Which of 16 crystals of space group P-1 has a density of 6.58 g/cm³, within 0.20 g/cm³? The density is calculated with PBEsol in VASP, one candidate at a time.

The known mean atomic masses of the candidates are listed below.

| candidate | mean atomic mass (u) |
|---|---|
| Li9Al4 | 13.1 |
| HfPt8Mo | 183.5 |
| PdPtSe2S2 | 87.3 |
| La4LuSc3O12 | 52.9 |
| Al3In2 | 62.1 |
| Si2GeSnO8 | 31.3 |
| TiNbSbO6 | 39.8 |
| HfTiSn2O8 | 49.3 |
| Ba3Ge2B6O16 | 32.5 |
| Sr2CrN3 | 44.9 |
| La3SiI5 | 119.9 |
| NaAs3H2O9 | 26.3 |
| Ca2MgP2H4O10 | 17.4 |
| Sn2Sb2Te5 | 124.3 |
| CsP2H5O8 | 20.5 |
| ZrSiGeSnO8 | 36.6 |

For crystals of space group P-1, earlier results show that the density is mostly higher when the mean atomic mass is higher, so the next candidate is chosen with that in mind.

Calculated first, Sr2CrN3 gives a density of 4.89 g/cm³. That lies below the target. Choosing a higher mean atomic mass leads to La4LuSc3O12, at 52.9 u, which gives 6.53 g/cm³. This crystal meets the target within the tolerance, which ends the search.